For Ti3VO8 (C222), which strain along [100] under uniaxial stress gives a mean nearest-neighbour distance of 1.910 Å? Within 0.001 Å is close enough. Calculations with PBEsol in VASP 6.6.1 will tell. Runs are only possible at -3, -2, -1 and 0 %.

To begin, we take 0 %. This yields 1.914 Å.

The current value is too high. It is known that stretching a crystal usually moves its atoms apart. This points towards -1 %, which gives 1.911 Å.

This is within the tolerance, so the search ends.